### Determination of the biaxial strain in the (001) plane at which BaAl4 (I4/mmm) attains a specified density

The task is to find the biaxial strain in the (001) plane at which BaAl4 (I4/mmm) has a density of 3.470 g/cm³, to within 0.010 g/cm³. The answer is sought through PBE+D3 calculations in CP2K 2026.2. Calculations are available at the following settings only: 0, +1.5, +3 and +4.5 %.

The search begins at 0 %, which gives 3.505 g/cm³. The last value was too high, and stretching a crystal usually lowers its density. Accordingly, +1.5 % is tried next and yields 3.433 g/cm³. The target of 3.470 g/cm³ lies between the results for 0 % and +1.5 %, which are neighbouring settings, but neither falls within the tolerance. The closer of the two is 0 %, at 3.505 g/cm³. A linear interpolation between them reaches the target at about +0.7 %.